The target is a density of 6.443 g/cm³ for HfTiO4 (I-4m2), within 0.006 g/cm³. The setting to vary is biaxial strain in the (001) plane. Each run uses PBEsol in Quantum ESPRESSO 7.5. The settings at which a calculation may be performed are restricted to -2.4, -1.6, -0.8 and 0 %.

Start at 0 %. The result is 6.364 g/cm³. So far the result was too low. It is known that stretching a crystal usually lowers its density. That pointed to -1.6 % as the next setting. The run gave 6.427 g/cm³. The last change helped but fell short. Continue in the same direction to -2.4 %. There the value is 6.455 g/cm³. Between -2.4 % and -1.6 % there is no other setting. The target, 6.443 g/cm³, falls between their results. Neither is close enough. The best result is 6.455 g/cm³, from -2.4 %. Interpolating linearly gives an estimate of about -2.06 %.